Selecting one of the crystals that contain tellurium by volume per atom

This section searches 8 crystals that contain tellurium for one with a volume per atom of 24.86 Å³ within 0.40 Å³. Each candidate's volume per atom is calculated in turn with PET-OMat-S, using UPET.

The candidates, with their previously known mean atomic masses, are these:

```
candidate             mean atomic mass (u)
Cu2Te (antifluorite)                  84.9
Cd6Te2SeS3 (P31m)                     92.1
SmTe (P6_3/mmc)                      139.0
CdSn2Pb3Te6 (Cmmm)                   144.8
Zn3TeSeS (P3m1)                       72.5
NaLiAg2Te2 (P-3m1)                    83.5
Zn5Te2S3 (I-4m2)                      67.8
Ag2HgGeTe3Se (Aem2)                  118.8
```

The choice is guided by earlier results for crystals that contain tellurium, in which a higher mean atomic mass usually accompanies a larger volume per atom.

The search starts with Zn5Te2S3, which gives 23.68 Å³.

This is too low, so a crystal with a higher mean atomic mass comes next: NaLiAg2Te2, whose mean atomic mass is 83.5 u. It gives 24.61 Å³.

The result is within tolerance of the target, which identifies this as the crystal sought.